At which biaxial strain in the (010) plane does Sc4AlN5 (C2/m) reach a strain normal to the plane of -0.47 %, within 0.09 %? We determine this by PBE calculations with VASP. For this question, only the settings -2, -1, +1 and +2 % are open to us in the runs.

The starting point is +2 %, with a result of -0.84 %. Known from physics: a crystal that is stretched in a plane usually gets thinner across it. With the current value too low, the search moves to -1 % and obtains 0.48 %.

From a linear estimate through the two most recent runs, the target should lie at about +1.2 %. The next run is at +1 %, the nearest available setting, and gives -0.44 %. Since this value is within the tolerance, we stop here, after three runs.